**Finding the share of N replaced by As that gives ScAlIn4N6 (P3m1) the wanted lattice parameter c**

I want to find the share of N replaced by As at which ScAlIn4N6 (P3m1) has a lattice parameter c of 18.766 Å, to within 0.200 Å. The runs use r2SCAN in the unnamed plane-wave code. The setup allows runs at 0, 33.3, 66.7, 83.3 and 100 %, with no settings in between or beyond these.

The run at 83.3 % comes out at 20.373 Å. The value is too high, but one point does not show the direction. I try 100 % next, which gives 21.026 Å. The straight line through the two latest points crosses the target at roughly 42 %. At 33.3 %, the nearest setting, the value is 18.686 Å. This lies within the tolerance of the target, so the search ends here.